Search over 14 crystals that contain selenium for a minimum direct gap of 1.0 eV, within 0.1 eV. Method: r2SCAN+rVV10. Program: VASP 6.6.1. One candidate per run. Relaxation of the structures was done earlier, with r2SCAN+D3(BJ). Known mean atomic mass for each candidate:

| candidate | structure | mean atomic mass (u) |
|---|---|---|
| MoSeS | Cm | 69 |
| MoSe2 | P6_3/mmc | 85 |
| ScSbTe2Se | R3m | 100 |
| Mo2TeSe3 | Imm2 | 93 |
| HfPtSe3S | P3m1 | 107 |
| Sc6Te7Se2 | C2/m | 88 |
| Al8Te4Se3S | P3m1 | 62 |
| Mo2Se3S | Pmn2_1 | 77 |
| Sb2TeSe2 | R3m | 106 |
| ZrSeS | C2/m | 67 |
| Ga8Se5S3 | Cm | 66 |
| WMo3Se2S6 | Cm | 68 |
| BiSb3Te5Se | R3m | 129 |
| NaSbP2Se6 | C2 | 68 |

For crystals that contain selenium, earlier results indicate that the minimum direct gap is mostly smaller where the mean atomic mass is higher. The search uses this to decide which candidate to try.

The search starts with Mo2Se3S. The result is 1.4 eV. Too high. Next is a crystal with a higher mean atomic mass, Mo2TeSe3 at 93 u. Result: 1.0 eV. That matches 1.0 eV. Search done after two runs.